The aim is to find the thickness of a film with (110) faces at which NbC (zinc blende) has a surface energy of 1.794 J/m², to within 0.001 J/m². Each trial setting is calculated with SevenNet-0 using SevenNet. Runs are available at 3.4, 6.8, 10.3 and 13.7 Å and at no other settings.

A first calculation at 6.8 Å returns 1.869 J/m².

This is too high. With a single run we cannot tell which direction to move, so a second run is made at 13.7 Å. It gives 1.791 J/m².

We next run at 10.3 Å, which lies between 6.8 Å and 13.7 Å, since the target falls between their results. The outcome is 1.794 J/m².

With this result inside the tolerance, we stop after three runs.